Finding the strain along [11-20] under uniaxial stress that gives Ca3P2 (P-3m1) the wanted effective hole mass

The aim here is to find the strain along [11-20] under uniaxial stress at which Ca3P2 (P-3m1) has an effective hole mass of 0.64 mₑ, within 0.01 mₑ. The calculations use GLLB-SC in GPAW 26.7.0. All geometries were relaxed with PBEsol first, and the values here were calculated on those. The available runs cover -2, -1, 0, +1 and +2 %, and nothing in between or beyond.

A first calculation at 0 % comes out at 0.56 mₑ. The target is higher than that, but one point isn't enough to know which way to go. A run at -2 % gives 0.64 mₑ. That counts as a match for the target, and the search ends here after two runs.